Determination of the biaxial strain in the (010) plane that gives LaGaO3 (Imma) a specified density

The search concerns LaGaO3 (Imma) and asks which biaxial strain in the (010) plane brings its density to 7.431 g/cm³, within 0.009 g/cm³. The answer is obtained from PET-MAD-S 1.6 calculations in UPET. Calculations are available only at -2.4, -1.6, -0.8 and 0 %.

Starting at −1.6 %, the calculation gives 7.368 g/cm³. Stretching a crystal usually lowers its density, as is known. As the value so far is too low, the search continues with −2.4 %, which produces 7.428 g/cm³. With this result inside the tolerance, the search is complete after two runs.